## Searching crystals of space group I-4 for a target band gap

We search 11 crystals of space group I-4 for a band gap of 4.57 eV, with a tolerance of 0.10 eV, calculating one candidate at a time with WC in Quantum ESPRESSO. Before these calculations, all structures were relaxed using PBEsol.

We already know the mean atomic mass of all the candidates. The values are listed below.

```
candidate   mean atomic mass (u)
In2HgS4                    79.78
RbLaAu4O8                  81.45
HgAl2Se4                   81.49
ZrHfGe2O8                  45.25
ZrHfTiGeO8                 43.18
LiGeBO4                    22.05
Ga2CdGeN4                  47.56
WMoPb2O8                   68.52
ZrSnS4                     56.36
LiGeBSe4                   58.04
ZrHfTiSiO8                 39.47
```

Earlier results for crystals of space group I-4 show that those with a higher mean atomic mass mostly have a smaller band gap, and we use this to guide the choice.

First, ZrHfGe2O8 is calculated, giving a band gap of 4.04 eV.

The value lies below the target, and the next choice is therefore ZrHfTiSiO8, with a lower mean atomic mass of 39.47 u. Its result is 3.19 eV.

The rule of thumb fails here: ZrHfTiSiO8 lies further from the target than before. The mean atomic mass is not all that counts, and the search continues. Since the value is too low, we try LiGeBO4, whose mean atomic mass is lower at 22.05 u. The result is 4.63 eV.

The target of 4.57 eV is met within the tolerance, so this is the crystal we wanted.